The search covers 9 crystals that contain tin and seeks a minimum direct gap of 3.472 eV, within 0.050 eV. Each step is one PBEsol+U calculation in VASP 6.6.1. All calculations use structures relaxed earlier with r2SCAN.

The mean atomic mass of each candidate is already known:

| candidate | structure | mean atomic mass (u) |
|---|---|---|
| ZnSnO2 | Pm | 54 |
| Ba2TiSnO6 | Fm-3m | 54 |
| Li2ZnSnS4 | Pc | 41 |
| Ti2GeSnO8 | P3 | 35 |
| TiSnPb2O6 | Fm-3m | 68 |
| Sr2TiSnO6 | Fm-3m | 44 |
| HfSn3O8 | C222 | 55 |
| SnSiO4 | Imm2 | 35 |
| Ca2TiSnO6 | Fm-3m | 34 |

Guide: among crystals that contain tin, earlier results link a higher mean atomic mass with a smaller minimum direct gap in most cases. HfSn3O8 is calculated first and gives 2.530 eV. Too low, so next a crystal with a lower mean atomic mass: Li2ZnSnS4, at 41 u. It gives 2.296 eV. Li2ZnSnS4 does not follow the guide, as its result moved away from the target. So more than mean atomic mass matters, and the search continues. Since the value is too low, the next candidate has a lower mean atomic mass: Ca2TiSnO6, with 34 u. Result: 3.514 eV. This matches the target of 3.472 eV, so this crystal is the one sought. The search ends after three runs.